# Biaxial strain in the (11-20) plane needed for a chosen in-plane stress in NaLiTaVO6 (R3)

The aim here is to find the biaxial strain in the (11-20) plane at which NaLiTaVO6 (R3) has an in-plane stress of 5.0 GPa, give or take 0.5 GPa. Each run uses PET-OMAD-S+D3(BJ) in UPET. The available settings are limited to -2.4, -1.2, +1.2 and +2.4 %.

We start at -1.2 %, which gives -2.9 GPa. +1.2 % comes next, because the value is too low and more stretching needs more tensile stress. This run gives 2.6 GPa. Drawing a straight line through the last two results puts the target near +2.2 %. We run the nearest available setting, +2.4 %, and get 5.0 GPa. That is within tolerance of the target, so the search stops here after three runs.

For reference, the runs described so far are collected below in the order in which they were made.

```
strain (%)  in-plane stress (GPa)
-1.2                         -2.9
1.2                           2.6
2.4                           5.0
```